The band gap of AlHO2 (single layer) depends on the strain along the line at right angles to a shortest lattice vector under uniaxial stress. The aim is a value of 4.23 eV, within 0.01 eV. The runs use PBE in VASP. These calculations start from structures relaxed with PBEsol. Calculations are available only at -1.2, 0, +1.2 and +2.4 %.

The starting point is +1.2 %. There the value is 4.30 eV. The result is too high. A single run cannot show the direction. The next run is at +2.4 %, and it gives 4.33 eV. A linear estimate from the last two runs puts the target near -1.6 %. The closest setting that can be used is -1.2 %. The run there gives 4.23 eV. The tolerance is met. The search took three runs in total.